### A target band gap among crystals of space group Amm2 that contain phosphorus

Goal: a band gap of 1.12 eV, within 0.05 eV, among 14 crystals of space group Amm2 that contain phosphorus. Method: PBEsol in the unnamed plane-wave code, applied to one candidate after another.

The candidates and their known mean atomic mass:

```
candidate     mean atomic mass (u)
Ga4AsP3                      55.84
BaNa3Sr2P3                   52.72
Au2GeSbP                    123.86
GaIn3P4                      67.26
Al2Ga2As3P                   56.14
Au2SnSbP                    133.08
Au4SiPbSb2P2                132.86
Al4As3P                      45.46
Al2In2SbP3                   62.29
AlInB2P4                     35.91
In4AsP3                      78.39
Ba2Na3SrP3                   58.24
Al2Ga2SbP3                   51.01
Ga4As3P                      66.83
```

The trend holds within crystals of space group Amm2 that contain phosphorus. Earlier results link a higher mean atomic mass to a smaller band gap in most cases. So the mean atomic mass guides the choice.

1. The first candidate is BaNa3Sr2P3. Its band gap comes out as 1.19 eV.
2. Too high. The next choice is Ba2Na3SrP3, whose mean atomic mass is higher, at 58.24 u. Its result is 1.00 eV.
3. The result is too low. Ga4AsP3 has a lower mean atomic mass, namely 55.84 u. It comes out at 1.26 eV.
4. The result is too high. Al2Ga2As3P has a higher mean atomic mass, namely 56.14 u. It comes out at 1.12 eV.

This is the crystal we wanted. No further candidates are needed.